We searched for the pressure that brings the density of KCdF3 (cubic perovskite) to 4.530 g/cm³ within 0.050 g/cm³, calculating each setting with r2SCAN in VASP 6.6.1. Calculations are available only at 0, 3, 6 and 12 GPa, so the answer is limited to these settings.

A first calculation at 0 GPa yields 4.068 g/cm³.

So far the result is too low. Because pressure raises the density, the search continued with 3 GPa and obtained 4.238 g/cm³.

By a linear estimate from the last two results the target lies near 8.2 GPa, so the next run was at 6 GPa, the closest available, giving 4.387 g/cm³.

The last step helped but did not go far enough, so 12 GPa, further along, came next and gave 4.641 g/cm³.

The search ends without a match. The settings 6 GPa and 12 GPa are neighbours, and the target of 4.530 g/cm³ falls between their results, yet both miss the tolerance. The closest result, 4.641 g/cm³, comes from 12 GPa. Interpolating linearly between the two suggests about 9.4 GPa.